**Setting the band gap of H3C4S2NO (P-1) by pressure**

This search determines the pressure that brings the band gap of H3C4S2NO (P-1) to 0.79 eV (tolerance 0.04 eV). Each run is an r2SCAN+rVV10 calculation in the unnamed code. Runs are available only at 0, 1.5, 3 and 6 GPa.

A first calculation at 0 GPa yields 1.25 eV.
A run at one limit of the range gave a value that is too high. The search can only move inward from there. Next comes 3 GPa, with a result of 0.91 eV.
The change was in the right direction but too small. Going further, to 6 GPa, gives 0.71 eV.
Between the adjacent settings 3 GPa and 6 GPa the result crosses 0.79 eV, yet neither run is within the tolerance. Of the two, 6 GPa is closer, giving 0.71 eV. A linear estimate puts the crossing at about 4.8 GPa.